**Searching crystals of the NiAs type for a chosen Debye temperature**

Calculations with PBEsol in the unnamed code search 16 crystals of the NiAs type for a Debye temperature of 142.20 K, within 20.00 K, one candidate at a time. Each candidate's mean atomic mass is known in advance, as the following table shows.

```
candidate  mean atomic mass (u)
InSn                     116.76
NbC                       52.46
MgTe                      75.95
AlRu                      64.03
AuBi                     202.97
SrO                       51.81
MoP                       63.46
ZrTe                     109.41
NbAs                      83.91
ScS                       38.51
HfN                       96.25
AlN                       20.49
WN                        98.92
NbN                       53.46
ZnCu                      64.46
ZrSe                      85.10
```

Among crystals of the NiAs type, a higher mean atomic mass mostly goes with a lower Debye temperature, as earlier results show. The search uses this to pick candidates.

The first candidate is WN, and its Debye temperature is 415.21 K. Too high, so we pick a crystal with a higher mean atomic mass. The choice is InSn, at 116.76 u, which gives 124.89 K. The search therefore ends with this crystal, after two runs.